The aim is to find the biaxial strain in the (001) plane at which Ti2GaTlS6 (Pmm2) has a mean nearest-neighbour distance of 2.3114 Å, within 0.0006 Å. The mean nearest-neighbour distance is calculated with LDA in CP2K. The settings at which a run can be performed are -0.8, 0, +0.8 and +1.6 %, and no intermediate values are available.

Starting point: +0.8 %, with a result of 2.3158 Å. The current value is too high. Since stretching a crystal usually moves its atoms apart, the next run moves to −0.8 %, which gives 2.3075 Å. By a linear estimate through the last two points, the target lies at about −0.05 %. The next run uses 0 % and yields 2.3118 Å. This meets the target of 2.3114 Å within the tolerance, and the search is complete after three runs.